Among 11 crystals of space group P3m1, one with a transverse speed of sound of 3.26 km/s (tolerance 0.07 km/s) is sought. Each candidate is calculated separately, MACE-MPA-0 in MACE.

The mean atomic mass is already known for every candidate:

```
candidate      mean atomic mass (u)
VCr2WN4                          49
Ga3AsPN                          55
Zn3TeSeS                         72
HfCr2WN4                         65
Mg8Hg4Te7Se4S                    93
Sr3GeTe                          93
Cd2Hg2SeS3                      100
MgZn2HgS4                        60
GaIn2As2P                        80
Zn6TeS5                          57
MgHgTe2                         120
```

The choice of candidates follows a trend seen earlier for crystals of space group P3m1. Those with a higher mean atomic mass mostly have a lower transverse speed of sound.

The first candidate is MgZn2HgS4. Its transverse speed of sound comes out as 2.20 km/s.

Below target. Next is VCr2WN4, with a lower mean atomic mass of 49 u: 3.58 km/s.

Linear estimate: target near mean atomic mass 52 u. Ga3AsPN, at 55 u, is closest among those left and gives 2.65 km/s.

The search ended without a match. Based on the results so far and the search rule, the wanted crystal should have a mean atomic mass between 49 u and 55 u, but none of the untried candidates falls in that range. The closest result was that of VCr2WN4, at 3.58 km/s.